**Crystals of space group Imm2 screened for a target minimum direct gap**

The task is to find a crystal among 11 crystals of space group Imm2 whose minimum direct gap is 0.6 eV. A deviation of 0.1 eV is allowed. We calculate one candidate after another with GLLB-SC in GPAW. The crystal structures were relaxed beforehand with r2SCAN.

Each candidate comes with a known mean atomic mass. Here are the values.

| candidate | mean atomic mass (u) |
|---|---|
| Zn4CdSe4S | 72.19 |
| MgCd2S3 | 57.55 |
| B3Sb2As | 58.48 |
| AlGa2As3 | 65.20 |
| Si3Ge3N8 | 29.59 |
| AlIn2Sb2As | 95.84 |
| Hf3Si3N8 | 52.27 |
| BeHg2S3 | 84.40 |
| ZnCd4Te5 | 115.30 |
| CsRbSiI5Br | 106.76 |
| Zn3SeS2 | 56.54 |

Among crystals of space group Imm2, a higher mean atomic mass mostly goes with a smaller minimum direct gap. This is known from earlier results. It guides the choice of candidates.

We begin with AlGa2As3, which gives 1.7 eV. We are above the target. Next is BeHg2S3, with a higher mean atomic mass of 84.40 u. Its result is 1.5 eV. The last result is too high. We therefore try AlIn2Sb2As, whose mean atomic mass of 95.84 u is higher. This gives 0.4 eV. Look at the range of mean atomic mass that the search points to. It runs from 84.40 u to 95.84 u. This range follows from the results so far and from the rule that guided the search. None of the remaining candidates lies in it. Of all crystals tried in the three runs, AlIn2Sb2As came nearest, at 0.4 eV. So the search ends without finding the wanted crystal.